The aim here is to find the biaxial strain in the (001) plane at which the volume per atom of KCu4S3 (P4/mmm) equals 17.51 Å³ to within 0.03 Å³. The calculations use HSE06 as implemented in the unnamed plane-wave code. Calculations are available only at -2, -1, 0, +1 and +2 %.

At 0 %, the starting point, the value is 17.71 Å³. It is known that stretching a crystal usually gives it more volume. Given a result that is too high, the search continued with -2 %, which gave 17.38 Å³.

A straight line through the last two runs reaches the target at about -1.2 %. The nearest available setting is -1 %, which gives 17.53 Å³. This meets the target 17.51 Å³ within the tolerance, and no further run is needed.